At what share of Pt replaced by Zn does the lattice parameter c of TaPt3 (Pmmn) reach 4.82 Å, within 0.01 Å? Calculations with PBEsol in VASP answer this. Calculations can be done for 0, 4.17, 8.33 and 16.67 % and for no other setting.

We start at 4.17 % and get 4.85 Å. This is too high. With a single run the direction is unknown, so we test 0 % and get 4.87 Å.

Assuming a straight line through the last two runs, the target falls at about 10.4 %. The nearest setting, 8.33 %, gives 4.82 Å. With 4.82 Å, the run at 8.33 % meets the target of 4.82 Å. In total, three runs were needed.